The aim was a shortest interatomic distance of 3.076 Å for YSb (zinc blende), within 0.010 Å, by adjusting the pressure. All runs were PBE calculations in the unnamed code. The calculations can only be run at -2, -1, 0, 0.9, 2.1, 4.5, 9, 15, 22.5 and 30 GPa.

A first calculation at 0 GPa came out at 3.010 Å. Because pressure usually brings the atoms closer together, a value that is too low tells you which side of the range to search. I therefore went to −2 GPa and got 3.071 Å. This meets the target of 3.076 Å. The answer is therefore −2 GPa, with 3.071 Å, found in two runs.